Progress on adjusting biaxial strain in the (0001) plane to bring the mean nearest-neighbour distance of Se (P3_221) to a target value

We want to find the biaxial strain in the (0001) plane at which the mean nearest-neighbour distance of Se (P3_221) comes to 2.4405 Å, to within 0.0006 Å, using PBE+D3(BJ) calculations in VASP 6.6.1. The calculations can be done at 0, +0.8, +1.6 and +2.4 % and at no other settings.

The search begins at 0 %, with a result of 2.4447 Å. The first run already used the setting at the end of the range, and its value came out too high. Only settings on one side remain, so the next run used +1.6 %, which gave 2.4367 Å. From a linear estimate through the last two points, the target lies near +0.84 %. We ran the closest available setting, +0.8 %, and obtained 2.4406 Å. The value is within the tolerance, and we stopped the search at this point, after three runs in total.

Here is the full list of runs described in this section, in the order in which they were carried out.

| strain (%) | mean nearest-neighbour distance (Å) |
|---|---|
| 0 | 2.4447 |
| 1.6 | 2.4367 |
| 0.8 | 2.4406 |